**Picking one of the crystals of space group Pm that contain tin by its shear modulus**

The task is to find a crystal with a shear modulus of 28 GPa among 13 crystals of space group Pm that contain tin. A result within 4 GPa counts. We run SevenNet-l3i5 in SevenNet, one candidate at a time. We already know the mean nearest-neighbour distance of every candidate from earlier calculations. Here they are.

| candidate | mean nearest-neighbour distance (Å) |
|---|---|
| GeSn5N8 | 2.0027 |
| Cd3CuSn2O8 | 2.1345 |
| Si2GeSnO8 | 1.8500 |
| Cu9Ag3Sn4 | 2.6679 |
| SiGeSn2O8 | 1.9178 |
| Si2Ge3SnN8 | 1.8105 |
| ZnAl6SnN8 | 1.9131 |
| Si2Ge11Sn3 | 2.4984 |
| Ge3SnTe2Se2 | 2.7527 |
| NbSi5SnC5 | 1.9339 |
| Ni3PtSi2Sn2 | 2.4012 |
| Si3Ge11Sn2 | 2.4828 |
| SiGe2Sn3N8 | 1.9010 |

For crystals of space group Pm that contain tin, past results show a trend. When the mean nearest-neighbour distance is larger, the shear modulus is mostly lower. We let this guide the search.

Candidate one is Si2Ge11Sn3, with a result of 23 GPa.

To bring the value up, the next candidate has a smaller mean nearest-neighbour distance: Ni3PtSi2Sn2 (2.4012 Å). The result is 32 GPa.

This crystal is the one we were looking for.